Screening crystals that contain scandium by formation energy

Using PBE in GPAW 26.7.0, we calculate the formation energy of candidates from a set of 9 crystals that contain scandium, one at a time, until one lies within 0.09 eV/atom of −1.55 eV/atom. We start from the volume per atom of each candidate, which earlier calculations provide. The table shows the values.

| candidate | structure | volume per atom (Å³) |
|---|---|---|
| ScAuTe2 | R3m | 34.2 |
| YScN2 | R3m | 16.4 |
| Sc4GeSnTe8 | C222 | 30.2 |
| Sc3Hf3FeTe2 | Amm2 | 21.1 |
| YScP2O8 | I-4m2 | 11.6 |
| Ba2ScNbO6 | Pmm2 | 14.5 |
| ScTi4TaGa8 | C2/m | 16.7 |
| ScPb2BiO6 | Imm2 | 15.1 |
| YSc2Sb3 | Immm | 26.9 |

Among crystals that contain scandium, a larger volume per atom mostly goes with a higher formation energy, according to earlier results. That helps us decide which candidate to try. The search begins with ScTi4TaGa8. Its formation energy is −0.40 eV/atom. The value is above the target, so we go to a smaller volume per atom. YScP2O8, with 11.6 Å³, gives −2.90 eV/atom. Drawing a straight line through the last two points, we expect the target near a volume per atom of 14.4 Å³. We pick Ba2ScNbO6 (14.5 Å³), the nearest remaining, and get −3.07 eV/atom. The result for Ba2ScNbO6 breaks the rule of thumb, a reminder that the volume per atom is not the only factor. The search continues. To bring the result up, we choose YScN2, whose volume per atom of 16.4 Å³ is larger. Its result is −1.50 eV/atom. Its value is close enough to −1.55 eV/atom, which makes it the crystal we wanted. The search took four runs.